# Which of the crystals of space group Cm reaches the wanted band gap

Target: a band gap of 1.855 eV ± 0.200 eV, among 11 crystals of space group Cm. Each band gap is calculated individually with PBEsol in VASP. Previous calculations provide the formation energy of every candidate, as listed below.

```
candidate    formation energy (eV/atom)
Na4VInO6                          -1.92
Ga4AsP3                           -0.38
HgSnPb2                            0.00
TiTaNbAl9                         -0.39
AlGa5PN5                          -0.58
Zn4SeS3                           -0.77
CaHf2ZnO4F4                       -3.27
Mg6ZnCdO8                         -2.33
Si3GeO8                           -2.48
Ge4TeSe2S5                        -0.16
Mg3SeS2                           -1.35
```

Previous results for crystals of space group Cm show formation energy and band gap moving in opposite directions in most cases, with a higher formation energy usually paired with a smaller band gap. This guides the selection.

For Si3GeO8, the first candidate, the calculated band gap is 4.422 eV.

That is too high, so a crystal with a higher formation energy comes next: Zn4SeS3, with a formation energy of -0.77 eV/atom. It gives 1.778 eV.

This crystal matches the target of 1.855 eV, and the search ends after two runs.